We look for the share of Sn replaced by Nb that gives SnS2 (single layer) a lattice parameter a of 3.4008 Å, to within 0.0100 Å, using r2SCAN in the unnamed plane-wave code. We can run the calculations only at 0, 25, 75 and 100 %.

Starting point 75 %. Result: 3.5765 Å. Too high so far, and the direction is unclear from a single run. We add a run at 0 %: 3.6706 Å. Wrong direction. The next run at 100 %, on the opposite side, gives 3.3953 Å. This is within the tolerance, so the search stops here.